**Finding the biaxial strain in the (11-20) plane that gives In2BSb3 (P-3m1) a set volume per atom**

The biaxial strain in the (11-20) plane is sought at which the volume per atom of In2BSb3 (P-3m1) comes to 23.9 Å³ (tolerance 0.1 Å³). Method: r2SCAN in the unnamed code. Runs can be made at -2, -1, 0, +1 and +2 % only.

The first run, at 0 %, gives 24.3 Å³. Value too high. Since stretching a crystal usually gives it more volume, next: −2 %, giving 23.6 Å³. A straight line through the last two runs reaches the target near −1.1 %. The nearest available setting, −1 %, gives 23.9 Å³. The result is close enough to 23.9 Å³, so the search is complete after three runs.